The question for AgPb3 (I4/mmm) is at which biaxial strain in the (100) plane its volume per atom reaches 26.649 Å³, within 0.010 Å³. I am answering it with EAM calculations in LAMMPS. For this question I am limited to the settings -1.5, -0.75, 0, +0.75 and +1.5 %, and I cannot place runs between them.

At 0 % I get 26.766 Å³.

The value so far was too high. Since stretching a crystal usually gives it more volume, I moved to -1.5 %, on the side this points to, and obtained 26.648 Å³. Since this is within the tolerance, no further runs were needed.